The aim is to find which of 11 crystals that contain germanium has an effective hole mass of 0.8 mₑ, to within 0.1 mₑ. The effective hole mass is calculated for one candidate at a time with r2SCAN+rVV10 in the unnamed code. Previously calculated values of the band gap are as follows for each candidate.

| candidate | band gap (eV) |
|---|---|
| Si3Ge3N8 (Cc) | 4.083 |
| GeS2 (P6_222) | 1.339 |
| Pd2SiGeS6 (Cm) | 1.353 |
| GePS3 (Pc) | 2.353 |
| Cs2GePbI6 (Fm-3m) | 1.014 |
| PbGeO3 (R32) | 1.432 |
| Cd4SiGeSn2O12 (R-3) | 1.922 |
| TiNiGe (half-Heusler) | 0.752 |
| Sc2Ge2Te4Se (Cm) | 0.683 |
| Ge4TeSeSO (Pm) | 0.609 |
| Sc2GeS4 (R3m) | 0.461 |

Among crystals that contain germanium, a larger band gap has mostly gone with a larger effective hole mass in earlier results. The search uses this to pick the next candidate.

1. Pd2SiGeS6 is tried first and gives 1.0 mₑ.
2. Since this lies above the target, the next candidate is TiNiGe, with a smaller band gap of 0.752 eV. It gives 0.8 mₑ.

This is the crystal that matches 0.8 mₑ, so the search finishes here.